Using LDA in SIESTA 5.4.2, the elastic constant C33 was calculated for one candidate at a time, to find which of 9 crystals of the NiAs type reaches 613.0 GPa, within 20.0 GPa.

Previous calculations already provide the volume per atom for all candidates. They are collected in the table.

```json
[
  {"candidate": "CdSe", "volume per atom (Å³)": 22.3},
  {"candidate": "AuSn", "volume per atom (Å³)": 22.2},
  {"candidate": "NbS", "volume per atom (Å³)": 15.0},
  {"candidate": "WN", "volume per atom (Å³)": 10.0},
  {"candidate": "TaN", "volume per atom (Å³)": 10.2},
  {"candidate": "HfN", "volume per atom (Å³)": 11.1},
  {"candidate": "PdTe", "volume per atom (Å³)": 20.9},
  {"candidate": "PdS", "volume per atom (Å³)": 15.4},
  {"candidate": "NbN", "volume per atom (Å³)": 10.3}
]
```

Within crystals of the NiAs type, the volume per atom and the elastic constant C33 have mostly moved in opposite directions in earlier results: a larger volume per atom, a lower elastic constant C33. That helps decide where to look.

The first candidate is CdSe, whose elastic constant C33 comes out at 130.5 GPa. The value falls short, which points to a crystal with a smaller volume per atom. Next is HfN (11.1 Å³), giving 603.6 GPa. So this is the crystal we were after, and no further candidates need checking.